## A prescribed lattice parameter a for LiAl2Ni (Heusler) and the pressure required to reach it

It is asked at which pressure the lattice parameter a of LiAl2Ni (Heusler) reaches 5.8673 Å, within 0.0070 Å. The question is answered by calculations with PBE in VASP. The settings open to calculation are restricted to 0, 2, 4 and 8 GPa.

A value of 5.8876 Å results from the first run, at 0 GPa. The value obtained so far is too high. Since pressure usually shortens the lattice parameters, the next run is made at 4 GPa, which gives 5.8177 Å. A linear estimate from the last two runs places the target at about 1.2 GPa. The run is therefore made at 2 GPa, the nearest available setting, and yields 5.8512 Å. Between 0 GPa and 2 GPa, which are adjacent among the available settings, the result passes through the target of 5.8673 Å. Neither setting, however, gives a value within the tolerance. The nearest value, 5.8512 Å, is found at 2 GPa, and a straight line between the two results meets the target at about 1.1 GPa.